**Search over share of Si replaced by Ge for a target formation energy of SiO2 (P4_12_12)**

Using PBE in VASP, I searched for the share of Si replaced by Ge at which SiO2 (P4_12_12) has a formation energy of -2.50 eV/atom, within 0.06 eV/atom. My runs can be set up at 0, 25, 50, 75 and 100 % and nowhere else.

The first run, at 100 %, gives -1.61 eV/atom. At the extreme setting used first, the result was too high. I therefore turned to the remaining side and ran 75 %, which gives -1.91 eV/atom.

A straight line through the two latest runs points to about 26 %. The nearest available setting is 25 %, where I obtained -2.50 eV/atom. With this result the search is finished, after three runs in total.